### Finding the strain along [010] under uniaxial stress at which Al2In2P3N (Pmm2) has the volume per atom we want

Which strain along [010] under uniaxial stress brings the volume per atom of Al2In2P3N (Pmm2) to 19.947 Å³? We accept anything within 0.020 Å³. To find out, we run PET-OMAD-S in UPET 0.3.1. Nothing between the listed points is computed. The available settings are -3, -1.5, 0, +1.5 and +3 %.

At 0 %, the first run gives 19.809 Å³. The value came out too low. What we know is that stretching a crystal usually gives it more volume. So +3 % is the sensible next step. It gives 20.049 Å³. From a straight line through the last two runs, the target sits at roughly +1.7 %. Running at +1.5 %, the closest option, gives 19.934 Å³. This is close enough to 19.947 Å³. We are done, after three runs.